Strain along [111] under uniaxial stress and the transverse strain of Fe4Co3Ni (Im-3m)

The aim was to find the strain along [111] under uniaxial stress at which the transverse strain of Fe4Co3Ni (Im-3m) reached 0.383 %, within 0.050 %. Each run was a PBE calculation in VASP. The calculations could be set up only at the following settings: -2, -1, +1 and +2 %.

The first run, at +2 %, gave -0.455 %. The last value was too low. The next setting, -1 %, was taken from the side indicated by the fact that a crystal that is stretched in one direction usually shrinks across it, and the run gave 0.235 %. The straight line through the two latest points met the target at about -1.6 %. At -2 %, the nearest available setting, the result was 0.474 %. The search ended without a match. Settings -2 % and -1 % are neighbours, and their results bracketed 0.383 %, yet both fell outside the tolerance. -2 % came closest at 0.474 %, and linear interpolation placed the target near -1.6 %.